## Pressure needed for a given density in Mg2IBr3 (P3m1)

Search over pressure for Mg2IBr3 (P3m1). Target density: 4.417 g/cm³ ± 0.020 g/cm³. Method PET-OMat-S+D3(BJ), program UPET 0.3.1. The grid of settings is fixed at 0, 1, 2 and 3 GPa, so every run has to use one of these.

Starting at 0 GPa: 4.086 g/cm³. As pressure raises the density, a value that is too low calls for a step toward 2 GPa. That run gives 4.418 g/cm³. The target is met within tolerance after two runs. No further runs.